## Searching crystals of space group Immm for a chosen maximum zone-centre phonon frequency without LO shift

The task: find, among 10 crystals of space group Immm, a crystal whose maximum zone-centre phonon frequency without LO shift is 215.91 cm⁻¹, within 20.00 cm⁻¹. Each candidate gets its own PBEsol calculation in VASP.

Earlier calculations give the mean nearest-neighbour distance of each candidate:

```
candidate,mean nearest-neighbour distance (Å)
Al2BN3,1.865
Ca2CdPd2,2.811
Ti3CN2,2.111
Ba2PdO3,2.231
Sr2PbO3,2.306
Ca2PdO3,2.072
ZrTa2C3,2.233
Sr2PdO3,2.157
ReW3,2.704
Nb2NiSi2,2.408
```

Earlier results for crystals of space group Immm show that those with a larger mean nearest-neighbour distance mostly have a lower maximum zone-centre phonon frequency without LO shift. We use this to guide the choice.

1. Our first choice, Ti3CN2, yields 660.42 cm⁻¹.
2. The value is too high. Next comes ReW3, whose mean nearest-neighbour distance of 2.704 Å is larger, and it gives 215.98 cm⁻¹.

This crystal meets the requirement, and we end the search.